The search concerns 12 crystals of four elements. The aim is to find one with a transverse speed of sound of 3.13 km/s ± 0.07 km/s, calculating the candidates one at a time with SevenNet-l3i5 in SevenNet.

The mean atomic mass of each candidate is already known and is listed below.

```
candidate           mean atomic mass (u)
CsLuSeS (P2/m)                       105
HfWCN (P4/mmm)                        97
SiGe2SnO8 (P2)                        35
Al4CoNiPt2 (Pm)                       77
KLaHf2O6 (P4/mmm)                     63
SrAl2PbO6 (P4/mmm)                    44
LaTiAsO6 (P312)                       40
Cd2SiSnP4 (I-4)                       62
Mg3Mn2Cd3O8 (Pmm2)                    41
ZrWMo2N4 (P-3m1)                      65
Hf8Al4CN3 (P-3m1)                     99
KLiTa2O6 (Fm-3m)                      50
```

Previous results for crystals of four elements relate the two properties. Those with a higher mean atomic mass mostly have a lower transverse speed of sound, and this directs the choice.

For the first candidate, HfWCN, the calculated transverse speed of sound is 2.51 km/s. This is too low, so a crystal with a lower mean atomic mass is next: Al4CoNiPt2, with 77 u. It gives 2.29 km/s. The value for Al4CoNiPt2 went against the rule of thumb, away from the target. This shows that the mean atomic mass does not account for everything. The search carries on. Since the value is too low, the search moves to a lower mean atomic mass. KLiTa2O6, with 50 u, gives 4.04 km/s. Since the value is too high, the search moves to a higher mean atomic mass. KLaHf2O6, with 63 u, gives 3.44 km/s. The last two results, taken on a straight line, point to a mean atomic mass near 70 u. The next candidate is therefore ZrWMo2N4, at 65 u, which gives 3.12 km/s. The search is complete. This crystal is the one that was looked for.